Which of 17 crystals of four elements has a minimum direct gap of 1.1 eV, to within 0.1 eV? The minimum direct gap is calculated for one candidate at a time, with rSCAN in VASP. Each crystal structure was first relaxed with PBEsol, and the calculations were then performed on the relaxed structures.

We already know the mean atomic mass of all the candidates. The values are listed below.

| candidate | structure | mean atomic mass (u) |
|---|---|---|
| YSc2Al3N6 | C2 | 28.65 |
| Cd2Sn2SeS3 | Pm | 79.67 |
| HgPb2Te2Se | P3m1 | 158.19 |
| LaYSc2O6 | I-42m | 41.37 |
| Ba2TiSnO6 | Fm-3m | 53.72 |
| Li2TaNbO6 | R-3 | 38.37 |
| Mg2Zn2CdS5 | R3m | 45.21 |
| Ba2TaBiO6 | Amm2 | 76.06 |
| ZrTiSn2O6 | P4/mmm | 47.25 |
| YZnPO | R-3m | 50.31 |
| Ba2TiSnO6 | Amm2 | 53.72 |
| Sr2ZrTiO6 | P4/mmm | 41.03 |
| TaNbBi2O8 | Pm | 68.32 |
| Sr2HfTiO6 | Amm2 | 49.76 |
| AgBi2S3Br | P2_1/m | 100.27 |
| GeSnTeS | R3m | 87.75 |
| Zr2SiGeO8 | Pmmm | 34.26 |

To guide the choice, we rely on earlier results for crystals of four elements: where the mean atomic mass is higher, the minimum direct gap is mostly smaller.

1. Our first candidate, Mg2Zn2CdS5, gives 2.3 eV.
2. The result is above the target, so we move to a crystal with a higher mean atomic mass. We choose Cd2Sn2SeS3 (79.67 u), which gives 0.4 eV.
3. From a straight line through the two most recent results, we need a mean atomic mass of about 66.97 u. TaNbBi2O8, with 68.32 u, is the closest of the remaining candidates and gives 2.8 eV.
4. A straight line through the last two results puts the target at a mean atomic mass of about 76.36 u. Of the remaining candidates, Ba2TaBiO6 comes nearest (76.06 u), and it gives 1.1 eV.

That matches the target of 1.1 eV within the tolerance, and the search is complete after four runs.